Biaxial strain in the (001) plane required for a given volume per atom of Zr3HfO8 (P-4m2)

The question is which biaxial strain in the (001) plane gives Zr3HfO8 (P-4m2) a volume per atom of 12.014 Å³, allowing 0.030 Å³. It is settled by MACE-MPA-0 calculations in MACE 0.3.16. Runs exist for 0, +0.75, +1.5 and +2.25 % only.

At +2.25 %, the starting point, the result is 12.073 Å³. So far the result is too high, and stretching a crystal usually gives it more volume. The search therefore moves to +0.75 %, which gives 11.786 Å³.

With the target bracketed by +0.75 % and +2.25 %, a run at +1.5 % follows and yields 11.928 Å³. The search ends without a match. The target of 12.014 Å³ falls between the results for +1.5 % and +2.25 %, two neighbouring settings, and neither is within the tolerance. +2.25 % is closer, with 12.073 Å³, and a straight line between the results meets the target at about +1.94 %.